The question is at which pressure the maximum zone-centre phonon frequency without LO shift of AlAu2 (I4/mmm) reaches 209 cm⁻¹, within 3 cm⁻¹. Calculations with SevenNet-0 in SevenNet 0.13.0 answer it. Runs are available only at 0, 4, 8, 12 and 16 GPa.

Starting at 0 GPa, the calculation gives 168 cm⁻¹. The starting setting was the most extreme one available. Its value fell short of the target. Settings on the far side do not exist, so the search moved the other way. With 8 GPa, the value is 207 cm⁻¹. No further runs are needed. The tolerance is met.